Among 9 crystals of two elements, we are looking for a Fermi velocity of 13.0 ×10⁵ m/s, within 0.3 ×10⁵ m/s, calculating one candidate after another with PBEsol in SIESTA. The table below collects the volume per atom of each candidate, taken from earlier calculations.

| candidate | volume per atom (Å³) |
|---|---|
| Fe3Pt (P4/mmm) | 12.46 |
| WGe2 (I4/mmm) | 15.11 |
| TiRh (CsCl type) | 14.59 |
| TiAu2 (I4/mmm) | 16.41 |
| KO2 (I4/mmm) | 16.03 |
| LiCd (Fd-3m) | 17.68 |
| V2Ni (antifluorite) | 14.02 |
| InPd (CsCl type) | 17.37 |
| MgIn3 (Cu3Au type) | 24.01 |

Earlier results for crystals of two elements show that those with a larger volume per atom mostly have a higher Fermi velocity. We use this to guide the choice. The search opens with InPd. Its Fermi velocity is 10.3 ×10⁵ m/s. Too low. Going to a larger volume per atom, we tried LiCd (17.68 Å³) and got 10.5 ×10⁵ m/s. The result is below the target, so the next pick has a larger volume per atom. That is MgIn3, with 24.01 Å³, and it gives 12.9 ×10⁵ m/s. With that, we have found the crystal we wanted, and no further candidates need checking.